# Finding the pressure that gives Pd2PbO3 (Cmmm) a chosen lattice parameter c

This section searches for the pressure that brings the lattice parameter c of Pd2PbO3 (Cmmm) to 3.1282 Å, to within 0.0200 Å, using PBEsol calculations in SIESTA. Calculations can be run only at the settings 0, 4, 8 and 12 GPa, so the answer has to be taken from among these values.

The first run, at 8 GPa, gives 3.1800 Å. It is known that pressure usually shortens the lattice parameters. As the value obtained so far is too high, the search moves to 12 GPa, and the result there is 3.0878 Å. Between 8 GPa and 12 GPa, two neighbouring settings, the result passes the target of 3.1282 Å, yet neither run lands within the tolerance. The best available setting is 12 GPa, which gives 3.0878 Å. Joining the two results with a straight line suggests about 10.2 GPa.